Goal: among 12 films that contain oxygen, find one with an electron affinity of 4.75 eV within 0.10 eV. Each candidate is calculated in turn with RPBE using SIESTA 5.4.2. Structures used here were relaxed beforehand with PBE. The band gap of each candidate is known from earlier calculations, as listed below.

| candidate | crystal structure | film | band gap (eV) |
|---|---|---|---|
| LiGeBO4(100) | I-4 | 6.8 Å | 3.4 |
| HfSiO4(001) | I4_1/a | 5.3 Å | 4.5 |
| ScAlO3(001) | C2/m | 6.4 Å | 3.9 |
| MgTi2O5(001) | Cmcm | 10.1 Å | 2.2 |
| Ge2N2O(010) | Cmc2_1 | 8.8 Å | 1.6 |
| SrZrO3(001) | Pnma | 8.7 Å | 3.5 |
| YTaO4(100) | P2_1 | 15.5 Å | 3.0 |
| Sc2TiSiO7(010) | Cm | 13.2 Å | 3.7 |
| Ga2O3(100) | C2/m | 18.2 Å | 2.0 |
| SnSiO4(100) | P-42_1m | 4.5 Å | 2.6 |
| YAlO3(11-20) | R-3c | 5.3 Å | 4.1 |
| LaGaO3(11-20) | R-3c | 11.2 Å | 2.7 |

Among films that contain oxygen, earlier results show that a larger band gap mostly goes with a smaller electron affinity, and the choice follows this.

First up: HfSiO4(001), with an electron affinity of 2.69 eV.

That is too low, so a crystal with a smaller band gap is next: YTaO4(100), whose band gap is 3.0 eV. It gives 3.40 eV.

Too low. Turning to a smaller band gap, the next candidate is Ga2O3(100) (2.0 eV), which gives 4.81 eV.

Ga2O3(100) meets the target of 4.75 eV with 4.81 eV, after three runs.